The question addressed here is which of 16 crystals of two elements has a Young's modulus of 109 GPa, within 20 GPa. The Young's modulus is calculated for one candidate at a time with r2SCAN in the unnamed code. The table below lists the mean nearest-neighbour distance of every candidate, taken from earlier calculations.

| candidate | mean nearest-neighbour distance (Å) |
|---|---|
| WO3 (P4/nmm) | 1.817 |
| Th3Y (Cu3Au type) | 3.576 |
| Y4Se3 (R-3m) | 2.862 |
| InSe (rock salt) | 2.930 |
| Cu5Ag3 (I4/mmm) | 2.672 |
| LuAl3 (Cu3Au type) | 2.940 |
| PdSi (Pnma) | 2.435 |
| IrW (Pmma) | 2.721 |
| RhRu3 (Cu3Au type) | 2.677 |
| YAl2 (cubic Laves) | 2.936 |
| InBi (Pmmn) | 3.131 |
| PbS (rock salt) | 2.987 |
| GaN (zinc blende) | 1.948 |
| VRu3 (Cu3Au type) | 2.669 |
| Sc2Se3 (Immm) | 2.687 |
| Cr3Si (Pm-3n) | 2.306 |

The choice of candidates rests on earlier findings for crystals of two elements, according to which their mean nearest-neighbour distances and Young's moduli mostly vary in opposite directions.

The first candidate is Cr3Si, and its Young's modulus comes out at 424 GPa. This result is too high, so a crystal with a larger mean nearest-neighbour distance is taken next: InBi, whose mean nearest-neighbour distance is 3.131 Å. It gives 41 GPa. According to a straight line through the two most recent results, the target corresponds to a mean nearest-neighbour distance of about 2.985 Å. The candidate closest to this value is PbS, with 2.987 Å, and it produces 80 GPa. A linear estimate based on the last two calculations gives a mean nearest-neighbour distance of approximately 2.880 Å. The search continues with Y4Se3, whose mean nearest-neighbour distance of 2.862 Å is the nearest available, and obtains 97 GPa. The value lies within the tolerance of the target, and the crystal sought has been identified after four runs.